This page records a search among 11 crystals with the rock-salt structure for a shear modulus of 149.39 GPa, within 6.00 GPa. Each candidate is calculated in turn with PET-OMAD-S in UPET.

For reference, mean nearest-neighbour distance is listed below for all candidates, taken from calculations made earlier.

\begin{tabular}{lr}
\hline
candidate & mean nearest-neighbour distance (Å) \\
\hline
HfAs & 2.6790 \\
RbF & 2.8061 \\
LiI & 2.9492 \\
AlP & 2.5136 \\
BN & 1.7413 \\
TiP & 2.4645 \\
PbO & 2.5918 \\
BeO & 1.8106 \\
LiF & 2.0013 \\
KI & 3.5032 \\
LaTe & 3.1949 \\
\hline
\end{tabular}

Among crystals with the rock-salt structure, a larger mean nearest-neighbour distance has mostly been found together with a lower shear modulus in earlier results. The choice of the next candidate was guided by this.

KI is calculated first, and its shear modulus comes out as 5.42 GPa. Too low a value is found, so the search moves to a smaller mean nearest-neighbour distance. For HfAs, with 2.6790 Å, 53.92 GPa is obtained. The value lies below the target, and a candidate with a smaller mean nearest-neighbour distance is taken: LiF (2.0013 Å), which gives 56.23 GPa. Since the value is too low, a smaller mean nearest-neighbour distance is looked for. BN (1.7413 Å) is chosen and gives 363.07 GPa. The linear estimate from the last two results is a mean nearest-neighbour distance of about 1.9224 Å. The remaining candidate nearest to that is BeO, at 1.8106 Å, and it gave 133.99 GPa. Search outcome: no match. According to the guiding rule and the values computed so far, the wanted crystal should have a mean nearest-neighbour distance in the range 1.7413 Å to 1.8106 Å. No candidate left untested falls within this range. The closest value, 133.99 GPa, was given by BeO.